Among 12 crystals that contain silver, the one with a density of 6.3 g/cm³, within 0.2 g/cm³, is sought. Candidates are calculated one after another with PBEsol, using VASP. The table below lists each candidate together with its mean atomic mass, which is already known.

```
candidate  structure  mean atomic mass (u)
AgBiSCl2        Cmcm                    84
Ti4CuAg       P4/mmm                    60
AgAu2Cl3        P3m1                   101
ZnAg       CsCl type                    87
LaAgS2            Cc                    78
Na2AgBr3       P-3m1                    66
LaAgS2          R-3m                    78
LaAgS2        P4/nmm                    78
AgPt         WC type                   151
CdAg       CsCl type                   110
AgO             Cccm                    62
MgAgH3          Cmcm                    27
```

Earlier results for crystals that contain silver show that a higher mean atomic mass mostly goes with a higher density. This tendency guided the choice of candidates.

1. For the first candidate, MgAgH3, the density comes out as 4.7 g/cm³.
2. This result is too low, so a crystal with a higher mean atomic mass is taken next: Ti4CuAg, with 60 u. It gives 6.4 g/cm³.

As the result lies within the tolerance, the search ended with this crystal.